## Finding the strain along [100] under uniaxial stress that gives HfTiSi4 (Amm2) a target density

The aim of this search is to find the strain along [100] under uniaxial stress at which the density of HfTiSi4 (Amm2) reaches 6.25 g/cm³, within 0.01 g/cm³. Each run is a PBEsol calculation in VASP 6.6.1. The set of settings for which runs can be carried out is fixed to -1.2, 0, +1.2 and +2.4 %.

The first run, at 0 %, gives 6.28 g/cm³. The current result is too high. Since stretching a crystal usually lowers its density, the next setting is chosen on the side that corrects this, which is +1.2 %. It gives 6.25 g/cm³. This result is within the tolerance, so the search ends here.